## Screening films that contain indium by surface energy

Which of 17 films that contain indium gives a surface energy of 1.476 J/m²? We accept results within 0.050 J/m². Calculations use PET-MAD-S 1.6 in UPET, one candidate at a time. The mean nearest-neighbour distance of every candidate is already known from earlier calculations. Here they are.

| candidate | crystal structure | film | mean nearest-neighbour distance (Å) |
|---|---|---|---|
| GaInSbAs(11-20) | P3m1 | 8.6 Å | 2.56 |
| Al3In2SbAs4(11-20) | R3m | 4.2 Å | 2.46 |
| GaInN2(11-20) | R3m | 6.7 Å | 1.94 |
| In2O3(0001) | R-3c | 4.9 Å | 2.03 |
| Sc2InN3(11-20) | P3m1 | 6.9 Å | 2.05 |
| GaInSb2(11-20) | R3m | 4.4 Å | 2.66 |
| Ga3InAs4(010) | Cm | 8.3 Å | 2.46 |
| YSc2In2N5(010) | Imm2 | 4.6 Å | 2.25 |
| In2CS(11-20) | P3m1 | 5.7 Å | 2.24 |
| In2Sn(010) | C2/m | 6.7 Å | 3.15 |
| InTe(100) | I4/mcm | 8.6 Å | 2.97 |
| In3SbP2(010) | Imm2 | 19.3 Å | 2.59 |
| GaIn2Sb2As(010) | Imm2 | 11.4 Å | 2.78 |
| InCuSe2(100) | Pmn2_1 | 4.1 Å | 2.39 |
| Y4InAgHg2(11-20) | R-3m | 12.9 Å | 3.13 |
| NaInSe2(11-20) | R-3m | 9.9 Å | 2.71 |
| In2AsP(11-20) | P3m1 | 6.3 Å | 2.55 |

In earlier results for films that contain indium, candidates whose mean nearest-neighbour distance is larger mostly have a surface energy that is lower. We rely on this when choosing. The first candidate is In3SbP2(010). Its surface energy comes out as 0.719 J/m². Below target. The next choice is In2O3(0001), with a smaller mean nearest-neighbour distance of 2.03 Å. Its result is 1.433 J/m². This is the crystal the search was after. It took two runs to find it.